Among 13 crystals of three elements, which one has a longitudinal speed of sound close to 5.285 km/s? We accept anything within 0.090 km/s. Each run is a PET-OMat-S calculation in UPET.

The mean atomic mass is available for all candidates. Here are the values:

| candidate | mean atomic mass (u) |
|---|---|
| Fe5Co2Ni3 (P2/m) | 57.32 |
| GaIn4P5 (R3m) | 68.39 |
| CuPd2Sn (P4/mmm) | 98.77 |
| Cr2CdSe4 (spinel) | 76.04 |
| AlCuAg (I4mm) | 66.13 |
| Ta2AlIr (Pmmm) | 145.28 |
| Ti2Ru3W (P4/mmm) | 97.13 |
| Fe2CoCu (Pmmm) | 58.54 |
| NbWMo2 (Heusler) | 117.16 |
| CoAuSn2 (P-3m1) | 123.33 |
| SnPbTe2 (R-3m) | 145.28 |
| SrMn2O4 (I4_1/a) | 37.36 |
| AlGa5N6 (Cm) | 38.30 |

Earlier results give us a hint for crystals of three elements. Those with a higher mean atomic mass mostly have a lower longitudinal speed of sound. We let this guide the choice.

1. The search begins with Cr2CdSe4. Its longitudinal speed of sound is 4.209 km/s.
2. We fell short. So we pick SrMn2O4, which has a lower mean atomic mass of 37.36 u. The result is 5.672 km/s.
3. The last two results define a straight line. That line reaches the target near a mean atomic mass of 47.59 u. So we take AlGa5N6, at 38.30 u, and get 7.682 km/s.
4. That is a step back. AlGa5N6 moved away from the target, against the trend. So the mean atomic mass alone does not decide it. To bring the value down, the next crystal needed a higher mean atomic mass. I took GaIn4P5, with 68.39 u, and the result was 4.822 km/s.
5. Use the last two results for a linear estimate. It gives a mean atomic mass near 63.52 u. The best match left is AlCuAg, at 66.13 u, which gives 4.420 km/s.
6. With AlCuAg, we got further from the target. The rule of thumb did not hold here. The mean atomic mass clearly is not the whole story. We fell short. So we pick Fe5Co2Ni3, which has a lower mean atomic mass of 57.32 u. The result is 5.264 km/s.

This meets 5.285 km/s within the tolerance. So the search has found its crystal.